For SnS2 (CdI2 type), the biaxial strain in the (0001) plane giving an electronic permittivity of 7.872, within 0.010, was sought. The runs used PBE+D3(BJ) in VASP 6.6.1. Runs were available for -2.4, -1.6, -0.8 and 0 %, and only for these.

The run at 0 % came first and yielded 8.060.

Next came -0.8 %, which gave 7.953. It was chosen because the first run, made at an extreme setting, had given a value that was too high, leaving settings on one side only.

Taking a straight line through the previous two runs, the target lay at about -1.41 %. -1.6 % was the nearest setting available and gave 7.877.

This lay close enough to 7.872, and the search was ended after three runs.